This search concerns 9 crystals that contain bismuth, of which one with a density within 0.2 g/cm³ of 4.6 g/cm³ is to be found. Each candidate is evaluated separately in the unnamed plane-wave code with PBE.

Known values of the mean atomic mass for all candidates are given in the following table.

```
candidate    structure  mean atomic mass (u)
In3BiP2           P3m1                102.56
Zn6Bi            Pm-3m                 85.89
Bi2Te3            R-3m                160.15
Bi2Te2O          I-4m2                137.83
CsBi3       Cu3Au type                189.96
BiS4             Im-3m                 67.44
Sr3BiN           Pm-3m                 97.17
BiB        zinc blende                109.89
SrAl4Bi2        I4/mmm                 87.64
```

Earlier results for crystals that contain bismuth show that those with a higher mean atomic mass mostly have a higher density. This is used to guide the choice of candidates. The search begins with CsBi3, giving 8.7 g/cm³. To bring the value down, the search moved to a lower mean atomic mass: Sr3BiN, with 97.17 u, gave 5.6 g/cm³. Since the value was above the target, Zn6Bi was tried next, with a lower mean atomic mass of 85.89 u. The result was 4.7 g/cm³. The result lies within the tolerance, and the crystal is taken as the one that was looked for.